We search for the pressure that brings the change in volume per atom of Mn (Fmmm) to -4.73 % within 0.30 %, using PBE in VASP 6.6.1. We can run calculations only at 5, 10, 15 and 20 GPa.

We start at 15 GPa and obtain -6.59 %. With the value too low and only one run done, we test 20 GPa to find the direction. It returns -8.35 %. The straight line through the two latest runs hits the target at about 9.7 GPa. We take 10 GPa, the nearest setting, and obtain -4.64 %. That result meets the tolerance, and the search ends after three runs.